The question was which of 9 crystals that contain zirconium has a band gap of 1.728 eV, within 0.100 eV. I calculated the band gap one candidate at a time with PBE in VASP. Earlier calculations already give the mean nearest-neighbour distance of every candidate, listed below.

| candidate | mean nearest-neighbour distance (Å) |
|---|---|
| Zr6VTe2 (P-62m) | 2.8545 |
| ZrSeS (I2_12_12_1) | 2.4611 |
| ZrHf2SnO8 (Pmm2) | 2.0592 |
| Zr3Ti4N7 (Immm) | 2.1582 |
| ZrNbP (Pnma) | 2.6230 |
| Ba2SrZr3O9 (P-3m1) | 2.2787 |
| ZrHfNi6 (P-6m2) | 2.5279 |
| ZrHfO4 (I4_1/a) | 2.0649 |
| Zr3HfSe8 (P-42m) | 2.6841 |

Earlier results for crystals that contain zirconium show that those with a larger mean nearest-neighbour distance mostly have a smaller band gap, so I used that to guide the choice.

Starting with Ba2SrZr3O9, I got a band gap of 3.171 eV. To bring the value down, I chose ZrHfNi6, with a larger mean nearest-neighbour distance of 2.5279 Å, and it gave 0.000 eV. Drawing a straight line through the last two points suggests a mean nearest-neighbour distance of roughly 2.3921 Å. The closest remaining candidate is ZrSeS, at 2.4611 Å, which gave 1.750 eV. That matches the target of 1.728 eV, so the search among the crystals ended here after three runs.